Finding the share of S replaced by Se that gives ZrSn2S6 (single layer) a target band gap

At which share of S replaced by Se does the band gap of ZrSn2S6 (single layer) reach 0.812 eV, within 0.040 eV? We answer this with rSCAN calculations in VASP 6.6.1. Keep in mind that the structures were not relaxed with the same method: the relaxation was done with r2SCAN. The available settings are 0, 16.7, 50, 83.3 and 100 %, and no others can be used for a run.

The starting run at 16.7 % comes out at 1.138 eV. The value is above the target, but one run does not show the direction. So we try 50 %, which gives 0.837 eV. Since this lies within the tolerance, we stop here.